**Finding the pressure that gives SiGeO4 (Imm2) a specified volume per atom**

The task is to find the pressure at which the volume per atom of SiGeO4 (Imm2) reaches 17.544 Å³, within 0.200 Å³. This is answered by calculations with PBEsol in GPAW. Calculations can be carried out only at the following settings: 0, 2.5, 5 and 7.5 GPa.

The first run, at 0 GPa, gives 18.994 Å³.

The result so far is too high, and since pressure lowers the volume per atom, the setting 5 GPa is the appropriate next step. It gives 16.250 Å³.

Drawing a straight line through the last two points puts the target near 2.6 GPa. The next run is therefore made at 2.5 GPa, the nearest available setting, and gives 17.436 Å³.

The target is thus met within the tolerance, and the search concludes after three runs.

A complete list of the runs, given in the order in which they were performed, is provided in the table below.

```
pressure (GPa),volume per atom (Å³)
0,18.994
5,16.250
2.5,17.436
```